Using rev-vdW-DF2 in VASP, the biaxial strain in the (0001) plane was adjusted from run to run to bring the density of BN (R3m) to 2.25 g/cm³, within 0.01 g/cm³. The available settings are limited to -1, 0, +1 and +2 %.

At -1 %, the starting point, the result is 2.38 g/cm³.

The current value is too high, and stretching a crystal usually lowers its density. The search therefore continued with 0 %, which produced 2.33 g/cm³.

From a linear estimate the target should lie at roughly +1.6 %. The run is made at +2 %, the closest available setting, and returns 2.24 g/cm³.

That lies close enough to 2.25 g/cm³, and the search stops after three runs.